To find which of 13 films that contain molybdenum had a density of states near the Fermi level of 0.837 states/eV per atom (tolerance 0.030 states/eV per atom), I calculated the density of states near the Fermi level candidate by candidate using VASP with PBE. Values of mean nearest-neighbour distance for all candidates were available from earlier calculations, as follows:

```
candidate      crystal structure                    film  mean nearest-neighbour distance (Å)
CrMoO4(100)                 Cmmm                   9.7 Å                               1.8917
TaMoO4(001)               P2_1/c                   7.4 Å                               1.9546
MoO2(001)               P4_2/mnm                   6.4 Å                               1.8727
Ta3Co2Mo(110)               Fmm2                   8.6 Å                               2.5057
Al4RuMo(100)                Cmmm                   9.1 Å                               2.6201
HfMoN2(11-20)              P-6m2                   7.4 Å                               2.1191
TaMo(010)                      –  9 Å, Ta at the surface                               2.7393
VMoN2(10-10)               P-3m1                   4.9 Å                               2.0304
WMo(110)                  P4/mmm                   4.5 Å                               2.5782
MoC(11-20)               WC type                  10.2 Å                               2.1390
Ag2Mo3(001)                    –  8 Å, Ag at the surface                               2.7812
TiMoCS(11-20)              P-6m2                   8.0 Å                               2.1536
NbW2Mo2(100)                C2/m                  13.1 Å                               2.6668
```

For films that contain molybdenum, a larger mean nearest-neighbour distance had mostly gone with a higher density of states near the Fermi level in earlier results. I chose candidates with that in mind.

First I calculated MoC(11-20). Its density of states near the Fermi level was 0.447 states/eV per atom. The result was below the target, so the next candidate needed a larger mean nearest-neighbour distance. I chose NbW2Mo2(100) (2.6668 Å), which gave 0.686 states/eV per atom. Since the value was too low, I went for Ag2Mo3(001), with a larger mean nearest-neighbour distance of 2.7812 Å. It came out at 0.893 states/eV per atom. From a linear estimate based on the last two results, the target corresponded to a mean nearest-neighbour distance of roughly 2.7503 Å. The closest remaining candidate was TaMo(010), at 2.7393 Å, which gave 0.823 states/eV per atom. Since that was close enough to 0.837 states/eV per atom, this crystal was the one sought.